### Adjusting biaxial strain in the (0001) plane to reach a target density for BiSb3Te6 (R3m)

Calculations with PBE+D3(BJ) in VASP 6.6.1 are used to find the biaxial strain in the (0001) plane that gives BiSb3Te6 (R3m) a density of 6.988 g/cm³, with a tolerance of 0.006 g/cm³. Runs are available at -1, -0.5, 0, +0.5 and +1 % and at no intermediate or further settings.

A first run at 0 % results in 6.955 g/cm³. The result so far is too low. Since stretching a crystal usually lowers its density, the next run used -1 %, which gave 7.023 g/cm³. From the last two runs, a linear estimate gives roughly -0.49 %. The next run is therefore at -0.5 %, the nearest possible setting, and gives 6.991 g/cm³. This meets the target within the tolerance. The search stops here, with three runs made in total.

For reference, the runs described above are collected in the table below in the order in which they were made.

| strain (%) | density (g/cm³) |
|---|---|
| 0 | 6.955 |
| -1 | 7.023 |
| -0.5 | 6.991 |